# Which share of O replaced by S gives Ge2SnO6 (C2) the wanted lattice parameter b

Goal: a lattice parameter b of 5.310 Å for Ge2SnO6 (C2), within 0.100 Å, by choice of share of O replaced by S. The runs are done with r2SCAN in GPAW. Only the settings 0, 33.3, 66.7, 83.3 and 100 % are available for runs.

We start at 33.3 % and obtain 4.949 Å. Since the value is too low and the direction is unknown, we try 0 %. This gives 4.921 Å. Moving this way made things worse, so we turn to 66.7 %. This gives 5.597 Å. The search ends without a setting inside the tolerance. The results for 33.3 % and 66.7 %, which are neighbours, enclose the target of 5.310 Å. Of these, 66.7 % comes closest with 5.597 Å. Drawing a straight line between them gives about 52 % for the target.